Finding a match for a specified minimum direct gap among crystals that contain aluminium

The goal was to identify which of 10 crystals that contain aluminium has a minimum direct gap of 5.321 eV to within 0.100 eV. For this purpose, the minimum direct gap was calculated with HSE06 in VASP, one candidate after another. The geometries underlying these results were relaxed with PBEsol in a preceding step. The mean atomic mass of each candidate is already known and is listed in the following table.

| candidate | structure | mean atomic mass (u) |
|---|---|---|
| YAl3N4 | Pm-3m | 28.2 |
| AlInO3 | R3m | 38.0 |
| ScZn2Al3O8 | R-3m | 27.5 |
| Al6SbAs3P2 | Cm | 47.5 |
| MgAl4CdO8 | F-43m | 26.6 |
| Al5InN6 | R3 | 27.8 |
| AlB4As4N | R3m | 38.4 |
| Li2AlGaO4 | Pmn2_1 | 21.8 |
| Al3Ga3In2N8 | Pm | 39.5 |
| ScAlIn2N4 | Pm | 44.7 |

For crystals that contain aluminium, a higher mean atomic mass has mostly been found alongside a smaller minimum direct gap in earlier results, which informed the order in which candidates were examined.

The initial calculation, for YAl3N4, gives 2.802 eV. The value falls short of the target, and we therefore selected MgAl4CdO8, whose mean atomic mass of 26.6 u is lower. Its calculation gives 5.336 eV. The crystal thus meets the target of 5.321 eV within the tolerance and is the one the search was aimed at.